This search covers 11 crystals of three elements and looks for a band gap of 5.5 eV within 0.2 eV, using PBE0@PBE as implemented in GPAW for one candidate after another. The atomic positions and cell shapes used here were obtained earlier with PBEsol. The candidates and their known mean atomic mass are listed in the table below.

```
candidate  structure  mean atomic mass (u)
Rb2HgF4       I4/mmm                  63.9
Bi2SO2        I4/mmm                  96.4
Ca3ZnO4         Pmm2                  31.2
SiCO4         P6_3mc                  17.3
SICl             R-3                  64.8
Al3GaO6           Pm                  24.7
KNa3F4         Pm-3m                  23.0
AgGaS2         P-4m2                  60.4
ZnCdTe2       Pmc2_1                 108.2
MgCdS2          P3m1                  50.2
Li4TeO5          P-1                  23.5
```

Earlier results for crystals of three elements show that those with a higher mean atomic mass mostly have a smaller band gap. We use this to guide the choice among the candidates.

Our first calculation is for ZnCdTe2: 2.5 eV.

Below target, so we go to SICl, whose mean atomic mass is lower at 64.8 u. Result: 2.6 eV.

The result is below the target. We move to a lower mean atomic mass and pick Al3GaO6 (24.7 u), which gives 5.5 eV.

This is close enough to the target of 5.5 eV, and the search ends with this crystal after three runs.